At which biaxial strain in the (0001) plane does LuRe6Sn6 (P6/mmm) have a volume per atom of 18.70 Å³? Tolerance 0.05 Å³. Runs use PBEsol in VASP 6.6.1. The available settings are -2.4, -1.2, 0, +1.2 and +2.4 %. Nothing in between can be run.

At -2.4 % the value is 17.91 Å³. Value too low at this point. Stretching a crystal usually gives it more volume, so we try 0 % next. The run gives 18.45 Å³.

A line through the last two points hits the target near +1.1 %. Closest option is +1.2 %. Got 18.72 Å³. Close enough to 18.70 Å³. Search done after three runs.